# On the biaxial strain in the (111) plane at which BaS (rock salt) attains a set mean nearest-neighbour distance

The search concerns BaS (rock salt): which biaxial strain in the (111) plane gives a mean nearest-neighbour distance of 3.213 Å, within 0.002 Å? It is carried out with PBE in CP2K. The available settings are limited to -1.5, -0.75, 0, +0.75 and +1.5 %.

The first run is made at -1.5 %. Result: 3.204 Å. The value so far is too low. Since stretching a crystal usually moves its atoms apart, -0.75 % was run next. It gave 3.213 Å. This result lies within the tolerance, so no further runs are needed. Total: two runs.